The aim is to find the pressure at which the volume per atom of K2NaBiF6 (P4/mmm) reaches 17.986 Å³, within 0.100 Å³. This is determined by calculations with PET-OMAD-S in UPET. The runs are restricted to the settings 0, 1.5, 3 and 6 GPa.

An initial calculation at 0 GPa resulted in 18.708 Å³. As the result is too high and pressure lowers the volume per atom, the search was moved accordingly. With 3 GPa, 17.353 Å³ was obtained. A linear estimate from the last two results places the target near 1.6 GPa. The closest available setting is 1.5 GPa, which gave 17.942 Å³. The target of 17.986 Å³ is thereby met within the tolerance, and the search was stopped.